The search covers 9 crystals of two elements. Its aim is a shear modulus of 133.76 GPa, within 2.00 GPa. Each step is one calculation with PET-OMat-S in UPET 0.3.1.

The mean nearest-neighbour distance of every candidate is known from earlier calculations. It is listed below.

| candidate | mean nearest-neighbour distance (Å) |
|---|---|
| Nb3Co (Pm-3n) | 2.6208 |
| Ta8Cr (I4/mmm) | 2.7869 |
| Cd6Mo (Fm-3m) | 3.0135 |
| SnO2 (Pa-3) | 2.1132 |
| HfN (rock salt) | 2.2669 |
| CoPt7 (Fm-3m) | 2.7784 |
| ScCu (CsCl type) | 2.8150 |
| Si2Ge (P3m1) | 2.3921 |
| NaBr (rock salt) | 3.0184 |

Among crystals of two elements, a larger mean nearest-neighbour distance mostly goes with a lower shear modulus. This rule comes from earlier results. It is used to pick the next candidate.

The calculation for Cd6Mo comes first. Its shear modulus is 39.52 GPa.

The result falls short. Next comes HfN, with a smaller mean nearest-neighbour distance of 2.2669 Å. The calculation gives 135.05 GPa.

With this result the search is complete after two runs. This crystal is the answer.